Finding the pressure at which Zn2Cd4TeS5 (P3m1) reaches a target lattice parameter c

Calculations with PET-OMAD-S in UPET were used to determine the pressure at which Zn2Cd4TeS5 (P3m1) attains a lattice parameter c of 20.01 Å, within 0.01 Å. Within this study, runs can be made at 0, 0.5, 1 and 2 GPa and at no other setting.

We started at 0 GPa, which gives 20.11 Å.

At this stage the result was too high. It is known that pressure usually shortens the lattice parameters, so 1 GPa was chosen next, giving 20.01 Å.

Since this result is within the tolerance, no further runs were needed. In total, the search took two runs.